**Ga3AlN4 (P3m1): adjusting strain along [0001] under uniaxial stress to reach a set volume per atom**

This search aimed to find the strain along [0001] under uniaxial stress that brings the volume per atom of Ga3AlN4 (P3m1) to 11.150 Å³, within 0.010 Å³. All runs used r2SCAN in VASP 6.6.1. Only the settings -1.6, -0.8, 0, +0.8 and +1.6 % were available for the runs.

A first run was made at 0 % and gave 11.174 Å³.

Because stretching a crystal usually gives it more volume and the last result was too high, the next setting followed directly: -0.8 %. Its run gave 11.119 Å³. We found no setting that hit 11.150 Å³ within the tolerance. The neighbouring settings -0.8 % and 0 % fell on either side of it, and the closer result came from 0 %, at 11.174 Å³. A straight line through both results crossed the target near -0.35 %.